The aim is to find, among 9 crystals of space group P1, a crystal whose bulk modulus equals 22.93 GPa to within 4.00 GPa. Candidates are evaluated successively by SevenNet-0+D3(BJ) calculations with SevenNet 0.13.0. For each candidate, the mean nearest-neighbour distance has been determined in earlier calculations. These values are collected below.

| candidate | mean nearest-neighbour distance (Å) |
|---|---|
| ZnBe2Cd3O6 | 1.8251 |
| ZrHf2TiCl16 | 2.3620 |
| ZnBe2Cd3S6 | 2.2297 |
| Zn4Si3GeN8 | 1.8264 |
| ZnBe2Cd3Se6 | 2.3580 |
| YScSiGeO7 | 1.7737 |
| SiGe3N4O2 | 1.7391 |
| Ta5NbO15 | 1.9403 |
| Li4Si3GeO10 | 1.7020 |

For crystals of space group P1, prior data suggest that the mean nearest-neighbour distance and the bulk modulus move in opposite directions: a larger mean nearest-neighbour distance mostly coincides with a lower bulk modulus. This relation is used to guide the search.

For the first candidate, Ta5NbO15, the calculation yields 124.32 GPa. This result is too high, so a crystal with a larger mean nearest-neighbour distance is chosen next: ZrHf2TiCl16, with a mean nearest-neighbour distance of 2.3620 Å. It gives 12.35 GPa. A straight line through the last two results places the target at a mean nearest-neighbour distance of about 2.3222 Å. Among the remaining candidates, ZnBe2Cd3Se6 (2.3580 Å) comes closest and gives 59.18 GPa. The search ends without a crystal meeting the target of 22.93 GPa. Given the computed values and the selection rule, a suitable crystal should have a mean nearest-neighbour distance in the range 2.3580 Å to 2.3620 Å, yet no untried candidate lies in that range. The nearest value, 12.35 GPa, was obtained for ZrHf2TiCl16.